Exercise: at which share of Ge replaced by P does the lattice parameter c of GeSn (wurtzite) reach 7.086 Å, within 0.010 Å? Calculations with r2SCAN+rVV10 in the unnamed plane-wave code answer this. Only the settings 0, 5.56, 12.5 and 25 % can be used for runs.

Start at 25 %: the result is 6.815 Å. Since the first run sat at the end of the range and came out too low, the search can move in one direction only. Step: 5.56 %, giving 7.054 Å. Not far enough yet. The next run, further along at 0 %, gives 7.087 Å. The result meets the target 7.086 Å within the tolerance, so no further run is needed. Between the runs, an interpolation puts exactly 7.086 Å at about 0.17 %.